I have 10 crystals that contain manganese to choose from and want one with a mean nearest-neighbour distance of 2.6001 Å, within 0.0200 Å. The mean nearest-neighbour distance is calculated with PBE in GPAW, candidate by candidate. I do not need to calculate the mean atomic mass. It is known for all candidates and listed here.

| candidate | mean atomic mass (u) |
|---|---|
| MnNi6Pt (P4/mmm) | 75.27 |
| TaMnAlCo (F-43m) | 80.45 |
| NbMn (R-3m) | 73.92 |
| MnFe2 (Cmmm) | 55.54 |
| KMnF3 (cubic perovskite) | 30.21 |
| Mn2Co2N (Cmmm) | 48.35 |
| Ba3CaMn4O12 (P-3m1) | 43.19 |
| LaMnFeGe2 (I-4m2) | 78.99 |
| MnF2 (P4_2/mnm) | 30.98 |
| MnCo2RuSi2 (P-3m1) | 55.01 |

Among crystals that contain manganese, a higher mean atomic mass mostly goes with a larger mean nearest-neighbour distance, as earlier results show. This tells me which candidate to try.

I start with MnF2, whose mean nearest-neighbour distance comes out as 2.1248 Å.

Since the value is too low, I choose a crystal with a higher mean atomic mass, namely NbMn at 73.92 u. Its result is 2.5918 Å.

This crystal meets the requirement, so no further candidates need to be checked.